We search for the biaxial strain in the (010) plane that brings the volume per atom of YSc4GaN6 (Cmmm) to 11.500 Å³ within 0.030 Å³, using PET-MAD-S 1.6 in UPET 0.3.1. The available runs cover -1.6, -0.8, 0, +0.8 and +1.6 % and no settings in between.

We start at 0 % and obtain 11.680 Å³. The current result is too high, and stretching a crystal usually gives it more volume. The search therefore tries -1.6 % next and obtains 11.417 Å³. From the last two runs, a linear estimate gives about -1.10 %. The closest setting is -0.8 %, and it gives 11.546 Å³. This search ends without a qualifying setting. The neighbouring settings -1.6 % and -0.8 % bracket the target of 11.500 Å³, and neither falls within the tolerance. The closest result belongs to -0.8 %, at 11.546 Å³. Linear interpolation between the two results gives about -1.09 % for the target.

The table below gives the full sequence of runs, in the order in which we made them.

| strain (%) | volume per atom (Å³) |
|---|---|
| 0 | 11.680 |
| -1.6 | 11.417 |
| -0.8 | 11.546 |